The question here is which of 17 crystals that contain niobium has a bulk modulus of 122 GPa, to within 4 GPa. We calculate the bulk modulus for one candidate at a time with PBE+D3(BJ) in the unnamed code. The volume per atom of each candidate is already known from earlier calculations and is listed below.

```
candidate    structure  volume per atom (Å³)
NbSnS4            P2/m                  21.1
NbWTe2S2          P3m1                  21.2
Nb2Te3Se          P3m1                  24.5
NbIr2BiS8       Pmn2_1                  19.9
NbF5              I4/m                  15.2
Nb2Mo2TeSe7       P3m1                  21.0
NbSnSe2S2         P3m1                  22.0
Ba2NbAlO6        Fm-3m                  12.7
Nb2Se3SBr4          Cm                  24.7
Nb2SeS3Br4          Cm                  24.1
NbWSeS3           P3m1                  18.6
NbWSe2S2            Cm                  19.1
TaNbBr5Cl3          P1                  27.4
NbMoSe2S2         P3m1                  19.1
Nb2Br3Cl5           P1                  26.3
Ba2LaNbO6         C2/m                  16.1
NbSeSBr2            Cm                  24.5
```

In earlier work on crystals that contain niobium, the bulk modulus has generally been lower where the volume per atom is larger, so we pick candidates with that in mind.

Starting with Ba2NbAlO6, the result is 166 GPa. Too high, then, so we look for a larger volume per atom and pick Ba2LaNbO6 (16.1 Å³). The result is 124 GPa. This crystal is the one sought, which ends the search after two runs.